The aim is to find the biaxial strain in the (0001) plane at which the mean nearest-neighbour distance of AlN (wurtzite) reaches 1.9085 Å, to within 0.0020 Å. The mean nearest-neighbour distance is calculated with PBEsol in Quantum ESPRESSO 7.5. Calculations are available only at the following settings: -2, -1, 0, +1 and +2 %.

The search begins at +1 %, which gives 1.9024 Å.

Because stretching a crystal usually moves its atoms apart, a value that is too low points the search towards +2 %, where the result is 1.9092 Å.

This is within the tolerance, and the search ends after two runs.

By interpolation, the value would be exactly 1.9085 Å at about +1.90 %.